Lattice parameter c of ZrHfCN (P3m1) as a function of share of Zr replaced by Ti: locating a target value

The aim is to find the share of Zr replaced by Ti at which the lattice parameter c of ZrHfCN (P3m1) reaches 5.46 Å, to within 0.01 Å. This is answered with PBEsol calculations in VASP. Calculations can be run only at the following settings: 0, 33.3, 66.7 and 100 %.

Starting at 66.7 % yields 5.35 Å. The value is too low. With only one point there is no indication of direction, so a second run follows at 33.3 %, giving 5.42 Å. On a linear estimate from the two most recent runs, the target lies near 14 %. A run at 0 %, the nearest available setting, gives 5.48 Å. Between the adjacent settings 0 % and 33.3 % the result crosses 5.46 Å, but neither result is within tolerance, so no available setting qualifies. The closest is 0 % (5.48 Å). Interpolating linearly between them gives an estimate of about 11 %.